Choice of biaxial strain in the (0001) plane for a required density in Nb2PbO6 (R3)

We need the biaxial strain in the (0001) plane that brings the density of Nb2PbO6 (R3) to 6.64 g/cm³, within 0.01 g/cm³. Runs are made with PBEsol in VASP. The calculations cover 0, +0.5, +1 and +1.5 %. No other settings are available.

At +1 %, the first calculation gives 6.58 g/cm³.

It is known that stretching a crystal usually lowers its density. The value is too low, so 0 % is the next setting. It gives 6.70 g/cm³.

By a straight line through the last two results, the target lies at about +0.50 %. Closest setting: +0.5 %. It gives 6.64 g/cm³.

The result is close enough to 6.64 g/cm³. The search ends here, after three runs.